The task is to find which of 16 crystals of three elements has a maximum zone-centre phonon frequency without LO shift of 61 cm⁻¹, within 10 cm⁻¹. The maximum zone-centre phonon frequency without LO shift is calculated for one candidate at a time, with MACE-MPA-0 in MACE.

Each candidate has already had its mean nearest-neighbour distance calculated, and these earlier results are summarised below.

```json
[
  {"candidate": "FeCoPt", "structure": "I4mm", "mean nearest-neighbour distance (Å)": 2.5581},
  {"candidate": "Hf2SeN", "structure": "Pmm2", "mean nearest-neighbour distance (Å)": 2.4405},
  {"candidate": "TaCo3Ru2", "structure": "P3m1", "mean nearest-neighbour distance (Å)": 2.5311},
  {"candidate": "CuSn3O4", "structure": "P4/mmm", "mean nearest-neighbour distance (Å)": 2.1307},
  {"candidate": "MgHg3Se4", "structure": "Pm", "mean nearest-neighbour distance (Å)": 2.6635},
  {"candidate": "Eu2MgO3", "structure": "Immm", "mean nearest-neighbour distance (Å)": 2.3132},
  {"candidate": "CdSnO3", "structure": "R3m", "mean nearest-neighbour distance (Å)": 2.1724},
  {"candidate": "ZrMoC2", "structure": "P4/mmm", "mean nearest-neighbour distance (Å)": 2.2649},
  {"candidate": "Zr2TiS6", "structure": "P-3m1", "mean nearest-neighbour distance (Å)": 2.5531},
  {"candidate": "AgAuPb2", "structure": "Heusler", "mean nearest-neighbour distance (Å)": 3.1733},
  {"candidate": "TiAl4W", "structure": "Amm2", "mean nearest-neighbour distance (Å)": 2.6736},
  {"candidate": "LaMnCu", "structure": "Imma", "mean nearest-neighbour distance (Å)": 2.8624},
  {"candidate": "Mn3Ni4Pd", "structure": "Cmmm", "mean nearest-neighbour distance (Å)": 2.5616},
  {"candidate": "MnNi6Pt", "structure": "Pmm2", "mean nearest-neighbour distance (Å)": 2.5277},
  {"candidate": "CoAgSn2", "structure": "P-3m1", "mean nearest-neighbour distance (Å)": 2.6367},
  {"candidate": "FeCo4Ni3", "structure": "P-4m2", "mean nearest-neighbour distance (Å)": 2.4938}
]
```

To decide which candidate to try, we rely on earlier results for crystals of three elements, in which those with a larger mean nearest-neighbour distance mostly have a lower maximum zone-centre phonon frequency without LO shift. For the first candidate, CoAgSn2, the calculation gives 193 cm⁻¹. The result is too high, so we pick TiAl4W, which has a larger mean nearest-neighbour distance of 2.6736 Å. Its calculation gives 342 cm⁻¹. The result for TiAl4W moved away from the target, against the rule of thumb, so the mean nearest-neighbour distance is not all that counts. The search continues nonetheless. Since the result is above the target, we turn to a crystal with a larger mean nearest-neighbour distance, namely AgAuPb2 (3.1733 Å). It gives 67 cm⁻¹. This crystal satisfies the target of 61 cm⁻¹, which ends the search.